Calculations with PBE in the unnamed code are used to find the biaxial strain in the (0001) plane for which Ba2LaTaO6 (R-3) attains a maximum zone-centre phonon frequency without LO shift of 715.9 cm⁻¹, to within 2.0 cm⁻¹. The settings considered here are restricted to 0, +1.5, +3 and +4.5 %.

An initial run is made at +4.5 % and results in 699.1 cm⁻¹.

The first calculation used the setting at one end of the range and gave a value below the target. The search was accordingly restricted to the remaining side, where +3 % yielded 715.1 cm⁻¹. With this value, the target of 715.9 cm⁻¹ is met within the tolerance, so the search was ended after two runs.